### Searching among films with (101) faces for a given minimum direct gap

Which of 13 films with (101) faces has a minimum direct gap of 2.899 eV, to within 0.100 eV? The minimum direct gap is calculated with PBEsol in the unnamed plane-wave code, one candidate at a time. For each candidate the mean nearest-neighbour distance has been calculated before, and the values are listed in the table.

| candidate | crystal structure | film | mean nearest-neighbour distance (Å) |
|---|---|---|---|
| ZrSiO4(101) | I4_1/a | 12.9 Å | 1.7228 |
| TeO2(101) | P4_12_12 | 12.2 Å | 1.9081 |
| BeO(101) | P4_2/mnm | 7.0 Å | 1.5478 |
| BiVO4(101) | I4_1/a | 9.3 Å | 1.7952 |
| Ge3S2O4(101) | – | 7 Å, S at the surface | 1.9476 |
| ZrO2(101) | P4_2/nmc | 8.8 Å | 2.0696 |
| CaMoO4(101) | I4_1/a | 4.7 Å | 1.8440 |
| NaMgAs(101) | P4/nmm | 11.2 Å | 2.7450 |
| Ba3Sc2O6(101) | I4/mmm | 8.1 Å | 2.1740 |
| SrAlGaSe4(101) | P4/nbm | 12.0 Å | 2.4657 |
| Ba3Lu2O6(101) | I4/mmm | 12.6 Å | 2.2337 |
| LaNbO4(101) | I4_1/a | 4.9 Å | 1.9156 |
| Sr3Al2O6(101) | I4/mmm | 3.7 Å | 1.9879 |

For films with (101) faces, earlier results indicate that the minimum direct gap is mostly smaller where the mean nearest-neighbour distance is larger. We let this steer the search.

The first candidate is CaMoO4(101), whose minimum direct gap comes out at 4.400 eV. To bring the value down, we move to Ba3Lu2O6(101), whose mean nearest-neighbour distance of 2.2337 Å is larger. Its result is 2.717 eV. Drawing a straight line through the two most recent results, we expect the target near a mean nearest-neighbour distance of 2.1916 Å. The closest remaining candidate is Ba3Sc2O6(101), at 2.1740 Å, which yields 2.857 eV. That matches the target of 2.899 eV, so this crystal is the one sought.